## Identification of a crystal with a prescribed maximum zone-centre phonon frequency without LO shift among crystals that contain bismuth

Calculations with r2SCAN in VASP 6.6.1 are performed on one candidate at a time to find which of 12 crystals that contain bismuth has a maximum zone-centre phonon frequency without LO shift of 241.80 cm⁻¹, within 20.00 cm⁻¹.

The bulk modulus of each candidate, known from earlier calculations, is listed in the following table.

```
candidate     structure  bulk modulus (GPa)
Mg3Bi2            P-3m1                41.4
Ca6SiBiN2         Fm-3m                60.8
AgBiO2             R-3m                98.9
Ba2BiPO6          Fm-3m               152.4
InBiTe2            R-3m                32.8
BiO2               C2/c                81.7
Li3Bi             Fm-3m                29.6
YNiBi      half-Heusler                87.1
SnBi          rock salt                51.4
KCdBi            P4/nmm                22.1
Bi2SeO2          I4/mmm                86.8
TaNbBi2            Imm2               119.7
```

In earlier results for crystals that contain bismuth, crystals with a higher bulk modulus were mostly found to have a higher maximum zone-centre phonon frequency without LO shift, and this was taken into account in choosing the next candidate.

For AgBiO2, the first crystal calculated, the maximum zone-centre phonon frequency without LO shift comes out as 553.85 cm⁻¹. The value is too high, and Mg3Bi2, having a lower bulk modulus of 41.4 GPa, is therefore examined. It gives 241.02 cm⁻¹. The target of 241.80 cm⁻¹ is reached within the tolerance, and the search was completed after two runs with this crystal.